Using PBEsol in GPAW, we look for the strain along [0001] under uniaxial stress at which Ba2TaBiO6 (R-3) reaches a volume per atom of 15.55 Å³, allowing 0.01 Å³ either way. The available settings are -1, 0, +1 and +2 %, and no others can be run.

At 0 %, the first calculation gives 15.63 Å³. The value so far is too high. Since stretching a crystal usually gives it more volume, the next setting to try is -1 %, and it gives 15.56 Å³. The target of 15.55 Å³ is met within the tolerance, and the search ends here.